At what share of In replaced by Ga does the density of InN (zinc blende) come to 6.307 g/cm³, within 0.040 g/cm³? Calculations with PET-OMat-S+D3(BJ) in UPET answer this. The runs are restricted to 0, 25, 50, 75 and 100 %.

The first run, at 25 %, gives 6.688 g/cm³.

To learn which way lowers the value, which is too high, a second run at 0 % follows, with 6.786 g/cm³.

Since the value moved away from the target, 50 %, on the opposite side, is tried: 6.528 g/cm³.

By a straight line through the two latest runs, the target lies at about 93 %, so 100 % is next, giving 6.039 g/cm³.

A linear estimate places the target at about 73 %. The run at the nearest setting, 75 %, yields 6.311 g/cm³.

This is within the tolerance of the target, and the search ends.